Finding the biaxial strain in the (0001) plane that gives TiNb3Al2C2 (P-3m1) the wanted volume per atom

Calculations with GPAW at the PBE level are employed to determine the biaxial strain in the (0001) plane at which the volume per atom of TiNb3Al2C2 (P-3m1) equals 14.637 Å³ within 0.040 Å³. Calculations are available only at -2, -1, 0, +1 and +2 %, so the answer has to be drawn from these settings.

Starting at 0 %, one obtains 14.438 Å³. The result so far was too low, and since stretching a crystal usually gives it more volume, the next run used +1 %, which gave 14.620 Å³. This value is within the tolerance of the target, so no further runs were needed, and the search was complete after two runs.